# A crystal with a target density among crystals of two elements

A density of 14.949 g/cm³, within 0.500 g/cm³, is the target. The 16 candidates are crystals of two elements, and each is calculated individually with PBE in SIESTA. Each candidate's mean atomic mass is already available. The values are given below.

\begin{tabular}{lr}
\hline
candidate & mean atomic mass (u) \\
\hline
Ag3Au5 (I4/mmm) & 163.56 \\
Au4C3 (R-3m) & 117.70 \\
MgCu2 (cubic Laves) & 50.47 \\
Fe2S3 (R-3c) & 41.57 \\
Al2Pt (antifluorite) & 83.01 \\
W2F5 (P4/mmm) & 66.10 \\
W2Mo3 (Fmmm) & 131.11 \\
NiSe (NiAs type) & 68.83 \\
ZrNi (Cmcm) & 74.96 \\
CaLa (P4/mmm) & 89.49 \\
AlW3 (Pm-3n) & 144.63 \\
TiO2 (P3\_121) & 26.62 \\
AlW (Cmm2) & 105.41 \\
W3N8 (Cmmm) & 60.33 \\
CoO (rock salt) & 37.47 \\
HgS (P3\_121) & 116.33 \\
\hline
\end{tabular}

Earlier results for crystals of two elements show that those with a higher mean atomic mass mostly have a higher density. This guides the choice of candidates.

1. The search starts with Au4C3, which gives 13.126 g/cm³.
2. A result that is too low calls for a higher mean atomic mass. The candidate W2Mo3 has 131.11 u. It yields 13.586 g/cm³.
3. Since the result is too low, AlW3 is chosen next for its higher mean atomic mass of 144.63 u. It yields 15.272 g/cm³.

AlW3 gives 15.272 g/cm³, which meets the target. In total, three runs were needed.